The question is which of 12 crystals of three elements has an elastic constant C11 of 135.98 GPa, within 10.00 GPa. The elastic constant C11 is calculated with rev-vdW-DF2 in VASP, one candidate at a time.

Values of the volume per atom from earlier calculations are available for all candidates and are given in the table.

| candidate | volume per atom (Å³) |
|---|---|
| SnSeS (P3m1) | 24.6 |
| GeIBr (P3m1) | 32.4 |
| B3PN2 (R32) | 12.5 |
| ScSiTe3 (P-31m) | 30.2 |
| WMoO4 (P-6m2) | 11.5 |
| GePbC2 (P-6m2) | 18.1 |
| Zr2Se3S (P-3m1) | 24.5 |
| HgSnS2 (R3m) | 26.2 |
| HfSeS (R3m) | 23.4 |
| CdPb2I6 (P3m1) | 40.0 |
| Al2SeS (R3m) | 23.4 |
| MgZn3I8 (P-3m1) | 32.5 |

Among crystals of three elements, a larger volume per atom has in earlier results mostly gone with a lower elastic constant C11, which served as a guide in choosing the next candidate.

The initial candidate, WMoO4, has a calculated elastic constant C11 of 500.71 GPa. The value being too high, the search turns to GeIBr, which has a larger volume per atom (32.4 Å³). Its calculated value is 44.28 GPa. Since the value falls short of the target, the next candidate is HgSnS2, whose volume per atom is smaller at 26.2 Å³. Its result is 39.99 GPa. With HgSnS2, the result moved away from the target despite the rule of thumb, a sign that the volume per atom does not account for everything. As the value is below the target, HfSeS is chosen next for its smaller volume per atom of 23.4 Å³, and it gives 136.62 GPa. This crystal is therefore the one that was sought, and the search ended there.